Our goal is a shear modulus of 50.5 GPa, within 2.0 GPa, and the candidates are 11 crystals that contain gadolinium. Each is calculated separately with r2SCAN using the unnamed plane-wave code. Each candidate's mean nearest-neighbour distance is available from earlier calculations, and the table that follows sets these values side by side.

| candidate | mean nearest-neighbour distance (Å) |
|---|---|
| GdGa3O6 (C2/m) | 1.90 |
| Gd2O3 (P-3m1) | 2.31 |
| Gd3YSc4O12 (Pm) | 2.12 |
| GdYSc2O6 (Pmn2_1) | 2.12 |
| Gd4BiSbO4 (Pmmn) | 2.51 |
| GdGaO3 (R3c) | 2.02 |
| Gd3GaO6 (R3) | 2.10 |
| GdGa3O6 (R3) | 1.97 |
| Gd4BiSbN4 (P4/mmm) | 2.54 |
| GdY3Sc4O12 (Pm) | 2.12 |
| Gd2O3 (P-4m2) | 2.30 |

In earlier results for crystals that contain gadolinium, a larger mean nearest-neighbour distance has mostly been accompanied by a lower shear modulus. We use this trend to decide which of the candidates to examine.

We start with GdYSc2O6, for which the calculation gives 89.0 GPa. That result is too high, so a crystal with a larger mean nearest-neighbour distance comes next: Gd4BiSbO4, whose mean nearest-neighbour distance is 2.51 Å. It gives 35.0 GPa. Since the value lies below the target, we turn to a crystal with a smaller mean nearest-neighbour distance, namely Gd2O3 (P-3m1) with 2.31 Å, and obtain 49.8 GPa. Because this result meets the target of 50.5 GPa within the tolerance, this crystal is the one the search was after.